## Picking one of the crystals of space group Cmcm by its effective hole mass

Among 12 crystals of space group Cmcm, one with an effective hole mass of 0.39 mₑ is wanted. Results within 0.07 mₑ count as a match. The effective hole mass comes from r2SCAN calculations in VASP, done for one candidate after another.

The table below lists the band gap of each candidate. These values come from earlier calculations.

| candidate | band gap (eV) |
|---|---|
| TlCu2Br3 | 2.11 |
| SrPtS2O | 0.46 |
| SnS | 0.46 |
| K2CuSb | 1.34 |
| KAuS | 2.44 |
| CsRbPt3S4 | 1.73 |
| La3NbO7 | 3.33 |
| KNaCl2 | 4.04 |
| CsNaCl2 | 5.49 |
| BiPSe4 | 0.60 |
| TlAgTe | 0.71 |
| RbHO | 3.80 |

The choice of candidate follows earlier results. For crystals of space group Cmcm, the band gap and the effective hole mass mostly rise together. I started with La3NbO7. The calculation gives 2.11 mₑ. Since the value is too high, the search moves to a smaller band gap. The next candidate is TlAgTe, with 0.71 eV. It gives 0.40 mₑ. This crystal meets the target. No further candidates need to be checked.